Volume per atom of Si4GeC3 (Cm) as a function of strain along [100] under uniaxial stress

The aim is to find the strain along [100] under uniaxial stress at which Si4GeC3 (Cm) has a volume per atom of 12.47 Å³, within 0.01 Å³. Method: PBEsol in VASP. Calculations can be done at -4.5, -3, -1.5 and 0 % and at no other setting.

At 0 % the result is 12.57 Å³. −1.5 % comes next, because stretching a crystal usually gives it more volume and the value so far is too high. It gives 12.47 Å³. The result lies within the tolerance, so no further run is needed.